The lattice parameter b of SnPb2S3 (P2_1/m) depends on the share of Pb replaced by Cd. We look for the setting that gives 4.08 Å, within 0.01 Å. Each run uses PBE in VASP. Only a fixed set of settings is available: 0, 25, 50, 75 and 100 %.

The first run, at 75 %, gives 4.04 Å. The value is too low. One run does not show which way to go, so we try 50 %. It gives 4.09 Å. The result is within the tolerance, so no further run is needed. The runs bracket the target. Interpolation places exactly 4.08 Å near 55.0 %.